# Crystals of space group P6_3/mmc: identification of a crystal with a target band gap

This section searches 14 crystals of space group P6_3/mmc for a band gap of 4.46 eV, within 0.10 eV. Calculations are done individually with VASP, using HSE06. All calculations used geometries relaxed beforehand with PBE. For all candidates the mean atomic mass is available in advance:

| candidate | mean atomic mass (u) |
|---|---|
| KLiTe2 | 75.3 |
| AlInO3 | 38.0 |
| ScBiO3 | 60.4 |
| Na2Te | 57.9 |
| CdSe | 95.7 |
| Na2S | 26.0 |
| C | 12.0 |
| GaInO3 | 46.5 |
| Na2Se | 41.7 |
| CsMnI3 | 113.7 |
| Cs2Pt | 153.6 |
| Na2O | 20.7 |
| NaLiSe2 | 47.0 |
| AlN | 20.5 |

The selection uses a trend from earlier results for crystals of space group P6_3/mmc: where the mean atomic mass is higher, the band gap is mostly smaller.

The search starts with NaLiSe2, which gives 1.13 eV. Since the value is below the target, C is chosen next for its lower mean atomic mass of 12.0 u. It yields 4.45 eV. The crystal therefore matches the target, and no further candidates are needed.